## Locating a prescribed Debye temperature among crystals that contain gallium

This section reports on a search among 14 crystals that contain gallium for one with a Debye temperature of 334 K, with a tolerance of 10 K. Each candidate is calculated in turn with PET-MAD-S 1.6 in UPET.

The candidates and their volumes per atom, as known from earlier calculations, are summarised below.

```
candidate   structure  volume per atom (Å³)
Ga3InSb4        P-43m                30.439
Al4GaAs2P3       Imm2                21.416
Nb6AlGa         P-4m2                17.445
Al3Ga5P4N4         P1                15.133
Ga2Pd          I4/mcm                16.143
Al2GaIn2N5        R3m                12.623
Ga3BiN4            Pm                13.281
GaInSbAs         P3m1                28.798
Y4GaN5           R-3m                13.587
Ga2InN3         I-4m2                12.678
Ga2AsP           P3m1                21.481
GaSe        rock salt                20.354
AlGaIn4N6        P3m1                13.964
Ta3V3GaGe          R3                15.292
```

The choice among the candidates draws on earlier results for crystals that contain gallium, in which those with a larger volume per atom mostly have a lower Debye temperature.

The first candidate is GaSe, whose Debye temperature comes out as 255 K. The last result is too low, so a crystal with a smaller volume per atom was taken next: Ga2Pd, with a volume per atom of 16.143 Å³. It gave 231 K. For Ga2Pd, the rule of thumb did not hold: the result moved away from the target. Evidently more than the volume per atom is involved, and the search proceeds. Because the result is too low, a candidate with a smaller volume per atom followed, namely Al2GaIn2N5 with 12.623 Å³. The calculated value is 553 K. A straight line through the last two results places the target at a volume per atom of about 15.017 Å³. Of the remaining candidates, Al3Ga5P4N4 comes nearest, at 15.133 Å³, and it gave 557 K. Against expectation, the value for Al3Ga5P4N4 lies further from the target, so the volume per atom cannot account for everything. The search is continued nonetheless. As the value is too high, the search moved to a larger volume per atom, taking Ta3V3GaGe (15.292 Å³). The outcome was 330 K. This crystal is therefore the one sought, and the search is concluded after five runs.